We ask at which share of In replaced by Al the formation energy of In2O3 (C2/m) reaches −1.8033 eV/atom, within 0.0800 eV/atom. r2SCAN calculations in VASP answer this. Calculations are available only at 0, 25, 50, 75 and 100 %.

At 100 %, the result is −3.3517 eV/atom. The search began at an end of the available settings. That result falls short of the target. The next candidate is 50 %, on the only side left. It yields −2.5867 eV/atom.

The last step went the right way but not far enough. The next run, at 0 %, gives −1.7902 eV/atom. The tolerance is met, and the search ends here.